The task is to find, among 8 crystals that contain tin, one with a density of states near the Fermi level of 0.42 states/eV per atom (within 0.01 states/eV per atom). Candidates are calculated one by one using WC in GPAW. The structures come from an earlier relaxation with PBE.

For guidance, here is the known mean atomic mass of each candidate.

```
candidate	mean atomic mass (u)
Ge5Sn (R32)	80.31
SnGeSiC (R3m)	57.86
ZnSnAsP (R3m)	72.50
Ni3Sn4 (C2/m)	92.99
CdSnTeSe (C2)	109.42
Ta2GeSn (P3m1)	138.31
AuPdSn8 (C222)	125.31
Cu3Sn (P6_3/mmc)	77.34
```

The choice is guided by earlier results for crystals that contain tin. There, crystals with a higher mean atomic mass mostly had a higher density of states near the Fermi level.

1. The search opens with CdSnTeSe, whose density of states near the Fermi level is 0.22 states/eV per atom.
2. That is too low, so next is a crystal with a higher mean atomic mass. This is AuPdSn8, at 125.31 u, and it gives 0.42 states/eV per atom.

This is the one. No further candidates are needed.